I looked for the pressure at which the lattice parameter c of CaClF (P4/nmm) hits 6.5820 Å (tolerance 0.0090 Å), using PET-OMAD-S+D3(BJ) in UPET 0.3.1. Runs are only available at 0, 2, 4 and 6 GPa.

I started at 0 GPa and got 6.6525 Å.

So far the result is too high. Because pressure usually shortens the lattice parameters, the setting moves to 2 GPa, which gives 6.5764 Å.

That is within the tolerance, so the search stops here.